A crystal with a chosen maximum zone-centre phonon frequency without LO shift among crystals of three elements

For 11 crystals of three elements I look for a maximum zone-centre phonon frequency without LO shift of 590.14 cm⁻¹, allowing 20.00 cm⁻¹. The maximum zone-centre phonon frequency without LO shift is calculated in the unnamed plane-wave code with PBE, one candidate after another.

For each candidate, the table gives its mean nearest-neighbour distance from earlier calculations.

| candidate | structure | mean nearest-neighbour distance (Å) |
|---|---|---|
| Mn7FeNi8 | Fmmm | 2.511 |
| Na2MoO4 | Cmcm | 1.940 |
| Mn3Co2Ni | P4/mmm | 2.488 |
| SrRuO3 | I4/mcm | 2.113 |
| MgIn2As2 | R-3m | 2.759 |
| AuRhSn2 | P-3m1 | 2.737 |
| CsAgO | I4/mmm | 2.393 |
| Ge2Se3S | C2 | 2.331 |
| HfNiO3 | R-3 | 2.051 |
| Sr3Mg3N4 | P2/m | 2.205 |
| NiPb3P4 | I-42m | 2.387 |

The choice is guided by a trend seen earlier for crystals of three elements. Where the mean nearest-neighbour distance is larger, the maximum zone-centre phonon frequency without LO shift is mostly lower.

A first calculation, for Mn3Co2Ni, gives a maximum zone-centre phonon frequency without LO shift of 300.22 cm⁻¹. To bring the value up I take Sr3Mg3N4, whose mean nearest-neighbour distance of 2.205 Å is smaller. It yields 690.11 cm⁻¹. A linear estimate from the last two results places the target near a mean nearest-neighbour distance of 2.278 Å. The closest remaining candidate is Ge2Se3S (2.331 Å). It gives 346.65 cm⁻¹. After three runs, I have not found a suitable crystal. The results and the search rule place the mean nearest-neighbour distance of the wanted crystal between 2.205 Å and 2.331 Å, and no candidate left untried lies in that interval. The nearest value I obtained was 690.11 cm⁻¹, for Sr3Mg3N4.